Which of 12 crystals that contain ruthenium has a density of 7.12 g/cm³, within 0.20 g/cm³? The density is calculated with SCAN in GPAW, one candidate at a time. The mean atomic mass of each candidate is known in advance:

```
candidate,structure,mean atomic mass (u)
TiTaRu2,Heusler,107.7
RhRu,WC type,102.0
NbRuGe,P-6m2,88.9
TaRuGe,P-6m2,118.2
Al2Ru,I4/mmm,51.7
Al2CoRu,I4/mmm,53.5
TiAlIrRu,F-43m,92.0
TaAlRu2,Heusler,102.5
Sr2HfRuO6,I4/m,55.1
Ru4SiPb3,R3,131.7
IrRu,P-3m1,146.6
Ru4SiGe3,R3,81.3
```

Within crystals that contain ruthenium, earlier results link a higher mean atomic mass to a higher density in most cases. Candidates are chosen with this in mind.

First, Ru4SiPb3 is calculated. Its density is 12.55 g/cm³.

To bring the value down, Ru4SiGe3 is chosen for its lower mean atomic mass of 81.3 u. It yields 9.79 g/cm³.

The result exceeds the target. Moving to a lower mean atomic mass, we take Al2CoRu (53.5 u), which gives 7.26 g/cm³.

This value matches the target of 7.12 g/cm³ within the tolerance, so the search ends with this crystal.